## The Drude plasma energy of Pd (fcc) as a function of share of Pd replaced by Rh

At which share of Pd replaced by Rh does the Drude plasma energy of Pd (fcc) come to 7.32 eV, within 0.05 eV? We answer this with calculations using PBE in Quantum ESPRESSO 7.5. Calculations were possible only at 0, 25, 50 and 100 %.

We start at 25 %, which gives 7.22 eV. The result falls short of the target, and one run gives no direction, so the next run is at 50 %. It gives 7.45 eV. The settings 25 % and 50 % are neighbours, and the target of 7.32 eV lies between their results, yet neither result falls within the tolerance. The closer of the two is 25 %, with 7.22 eV. A straight line between the two results reaches 7.32 eV at about 36 %.